Here's a search for the biaxial strain in the (0001) plane at which GaIn3Se2S2 (P3m1) has a minimum direct gap of 0.78 eV (tolerance 0.03 eV). All runs are PBE+D3(BJ), done in GPAW with local orbitals. We can only run at -3, -2, -1 and 0 %, which means the closest match among those is the best we can report.

I started at -3 % and got 1.12 eV.
Since the first run used an extreme setting and its value was too high, the search can only move one way from there. The next run, with -2 %, gave 0.94 eV.
Going by a straight line through the previous two points, the target should be near -1.1 %. At -1 %, the nearest setting on offer, the result is 0.76 eV.
That sits within the tolerance of the target, so no further runs are needed. Total: three runs.